Finding the thickness of a film with (111) faces at which Li2O (antifluorite) reaches a target band gap

The aim here is to find the thickness of a film with (111) faces at which the band gap of Li2O (antifluorite) equals 2.946 eV to within 0.006 eV. The calculations use PBE as implemented in VASP 6.6.1. Calculations are available only at 5.3, 10.7, 16 and 21.4 Å.

The initial run is made at 5.3 Å and gives 2.849 eV. A value that is too low at the extreme setting of the range leaves only one direction open. The search continued with 16 Å and obtained 2.963 eV. Because the target lies between the values at 5.3 Å and 16 Å, the search continues at 10.7 Å, where the result is 2.949 eV. This meets the target 2.946 eV within the tolerance, and no further run is needed.